Which of 14 crystals that contain magnesium comes to a density of 2.02 g/cm³, within 0.10 g/cm³, is found by calculating the candidates one after another with PBE in VASP.

The following table shows the mean atomic mass of each candidate, a property available before the search begins.

| candidate | structure | mean atomic mass (u) |
|---|---|---|
| Mg2Te3O | I4/mmm | 75 |
| Mg5Te2 | P3m1 | 54 |
| MgS | P2_1 | 28 |
| MgS | rock salt | 28 |
| MgB2Te4 | Immm | 79 |
| CaMg2F | P6_3/mmc | 27 |
| Mg3SnO4 | Im-3m | 32 |
| MgC | P2_1/m | 18 |
| Mg3ScBr3 | Pm-3m | 51 |
| Mg3S2 | P6/mmm | 27 |
| MgAlC2N2 | C2/m | 17 |
| Mg2O | P4_2nm | 22 |
| MgNiTe2 | P-3m1 | 85 |
| Rb2Mg | I4/mcm | 65 |

For crystals that contain magnesium, earlier results suggest a useful rule: where the mean atomic mass is higher, the density is mostly higher too. This helps decide which candidate to try.

Starting with Mg3S2, we find a density of 1.18 g/cm³. This is too low, so the next candidate should have a higher mean atomic mass: Mg3SnO4, with 32 u. It gives 4.65 g/cm³. The last result lies above the target, which calls for a lower mean atomic mass. The candidate MgS (P2_1), at 28 u, yields 2.09 g/cm³. The value now falls within the accepted range around the target, so this is the crystal the search was after.